Here the task is to find which biaxial strain in the (0001) plane gives Ga3InSeS3 (P3m1) a density of 4.21 g/cm³, within 0.01 g/cm³, and optB88-vdW calculations in SIESTA do the work. Now, runs can be done at -0.8, 0, +0.8 and +1.6 %, but not at any other setting.

Our opening run at −0.8 % yields 4.25 g/cm³. The value so far is too high, and since stretching a crystal usually lowers its density, the next setting to try is +0.8 %, which gives 4.16 g/cm³.

Following a straight line through the last two results lands us near −0.09 %. Running at the closest setting, 0 %, we get 4.21 g/cm³. That is within the tolerance of the target, so the search stops here.